Dependence of the volume per atom of Zn4CdSe5 (R3m) on biaxial strain in the (0001) plane

This search addresses the biaxial strain in the (0001) plane at which Zn4CdSe5 (R3m) attains a volume per atom of 23.048 Å³ (tolerance 0.020 Å³), using VASP at the PBEsol level. The search was confined to the discrete settings -1.5, -1, -0.5 and 0 %.

The first run, at 0 %, gives 23.500 Å³. The value obtained so far was too high. Since stretching a crystal usually gives it more volume, the search was moved to −1 %, where 23.197 Å³ was obtained. Linear estimation based on the last two runs gives a setting of about −1.49 %. The run at −1.5 %, the closest available, results in 23.045 Å³. This satisfies the target of 23.048 Å³: at −1.5 %, a value of 23.045 Å³ is obtained after three runs.